Selecting from crystals that contain molybdenum by effective electron mass

This search looks for a crystal with an effective electron mass of 0.248 mₑ, within 0.050 mₑ, among 9 crystals that contain molybdenum. The effective electron mass is calculated with PBE in CP2K 2026.2, one candidate at a time. The structures used here come from a prior relaxation with PBEsol. Earlier calculations give the band gap for every candidate. They are listed below.

| candidate | structure | band gap (eV) |
|---|---|---|
| W3MoO12 | P4 | 0.62 |
| BaCdWMoO8 | I-4 | 2.71 |
| BaMgWMoO8 | I-4 | 3.26 |
| BaSrWMoO8 | I-4 | 4.07 |
| WMo2TeO12 | Cm | 0.54 |
| In6MoO12 | R-3 | 2.14 |
| Na2MoSnO6 | R-3 | 2.30 |
| CaCdMo2O8 | I-4 | 2.68 |
| HfFe2MoSb2 | R3m | 0.39 |

For crystals that contain molybdenum, earlier results show a trend. Where the band gap is larger, the effective electron mass is mostly larger. The choice of candidates follows this trend. The first candidate is Na2MoSnO6. Its effective electron mass comes out as 0.694 mₑ. The value exceeds the target. A crystal with a smaller band gap is chosen next: In6MoO12, at 2.14 eV. It gives 0.265 mₑ. The target of 0.248 mₑ is met by this crystal. The search stops after two runs.